One by one, 13 crystals that contain gallium are calculated with N12 in VASP, with the goal of finding a volume per atom of 22.7 Å³ within 0.8 Å³.

The table below lists the mean atomic mass of each candidate, which is already known.

\begin{tabular}{lrr}
\hline
candidate & structure & mean atomic mass (u) \\
\hline
GaAgSe2 & I-42d & 83.9 \\
AlGaInSb3 & P3m1 & 96.1 \\
Ga4CdSb4Se & R3m & 95.7 \\
GaAs & Pa-3 & 72.3 \\
Ga2In2Bi3As & Pmm2 & 133.9 \\
GaN & rock salt & 41.9 \\
Sc3Al3Ga2Pt & P-62m & 61.1 \\
AlGaInAs3 & P3m1 & 72.7 \\
GaAs & wurtzite & 72.3 \\
Ga4SbAs3 & Cm & 78.2 \\
AlGaAu2O4 & R-3m & 69.3 \\
Ga2In2AsP3 & Pmm2 & 67.1 \\
Ga2In2Sb3As & Pmm2 & 101.2 \\
\hline
\end{tabular}

For crystals that contain gallium, earlier results indicate that the volume per atom is mostly larger where the mean atomic mass is higher. This relation helps in choosing which candidate to try.

A first calculation on Ga4CdSb4Se yields 28.6 Å³. Since the value is too high, we move to a crystal with a lower mean atomic mass, namely Ga4SbAs3 at 78.2 u. Its result is 24.0 Å³. From a linear estimate based on the last two results, the target should lie at a mean atomic mass near 73.3 u. The nearest remaining candidate, AlGaInAs3 at 72.7 u, gives 24.2 Å³. The value for AlGaInAs3 went away from the target rather than toward it. Clearly the mean atomic mass is not the whole story, and the search continues. Being above the target, this result leads us to Ga2In2AsP3, which has a lower mean atomic mass of 67.1 u. The calculation returns 23.0 Å³. Since this result falls within the tolerance, this is the crystal that was sought, found after four runs.